A scan over the thickness of a film with (100) faces to reach a wanted mean nearest-neighbour distance for ZrHfN (Cmmm)

For ZrHfN (Cmmm), we look for the thickness of a film with (100) faces at which the mean nearest-neighbour distance comes to 2.211 Å within 0.002 Å. All runs use PBEsol and are done in the unnamed plane-wave code. Runs can be done at 3.7, 7.5, 11.2 and 15 Å, but not at any setting in between or beyond.

A first calculation at 3.7 Å yields 2.178 Å. The first run used the setting at one end of the range, and its value came out too low. That leaves only settings on one side, so the next run uses 11.2 Å. It gives 2.206 Å. That moved in the right direction without getting there, so we go on to 15 Å and get 2.211 Å. This result is close enough, so no further runs are needed.